At which biaxial strain in the (001) plane does the mean nearest-neighbour distance of AuI (P4_2/ncm) come to 2.616 Å, within 0.001 Å? Calculations with PET-OMat-S+D3(BJ) in UPET are used to answer this. Calculations are available only at the following settings: 0, +1.5, +3 and +4.5 %.

The search starts at 0 %, with a result of 2.632 Å. The first run used the extreme setting at one end of the available range, and its value was already too high. Only settings on one side of it could therefore bring the value down, and the next run used +1.5 %, which gave 2.624 Å. A linear estimate based on the last two runs points to about +3.0 %, and the nearest available setting, +3 %, yields 2.616 Å. This is within the tolerance, and the search was stopped after three runs.